The question here is at which pressure the density of Ga5Sb2As2P (R3m) reaches 5.07 g/cm³, within 0.05 g/cm³. We answer it with PBE calculations in CP2K 2026.2. Only the following settings are available for runs: 0, 3, 4.5 and 6 GPa.

At 0 GPa, the first calculation comes out at 4.96 g/cm³. The current result is too low. It is known that pressure raises the density, so the search continues with 4.5 GPa. This gives 5.32 g/cm³. We now know the target falls between 0 GPa and 4.5 GPa. At 3 GPa, between the two, we get 5.21 g/cm³. Neither 0 GPa nor 3 GPa gives a result within the tolerance, although the target 5.07 g/cm³ lies between them and no setting sits in between. We report 0 GPa as the closest, with 4.96 g/cm³. Drawing a straight line between the two results suggests the target would be reached near 1.3 GPa.